At which pressure does the band gap of BeSe (zinc blende) equal 2.20 eV, within 0.01 eV? The question is answered by LDA calculations in VASP 6.6.1. The setting can take only the values 0, 4, 8 and 12 GPa, and no others are available for calculation.

At 12 GPa, the first run yields 2.12 eV.

The value from the first run was too low, and that run already used an extreme setting. So the search can only go one way. 4 GPa comes next and gives 2.30 eV.

The straight line through the two most recent points crosses the target at about 8.4 GPa. A run at 8 GPa, the nearest available setting, gives 2.20 eV.

As this is within the tolerance of the target value, no further runs were made. The search required three runs.